## TiO2 (Pnma): finding the right strain along [010] under uniaxial stress for a target minimum direct gap

This search looks for the strain along [010] under uniaxial stress that brings the minimum direct gap of TiO2 (Pnma) to 4.219 eV (tolerance 0.010 eV). Calculations use HSE06 in the unnamed plane-wave code. The available settings are limited to -1.5, 0, +1.5 and +3 %, and the answer must be sought among these.

First run at -1.5 %: 4.344 eV. Since the first run already used an extreme setting and its value was too high, the search can only move one way. 0 % is next and gives 4.270 eV.

Going by a linear estimate, about +1.0 %. The nearest setting is +1.5 %, giving 4.224 eV. Close enough to 4.219 eV, so we're done.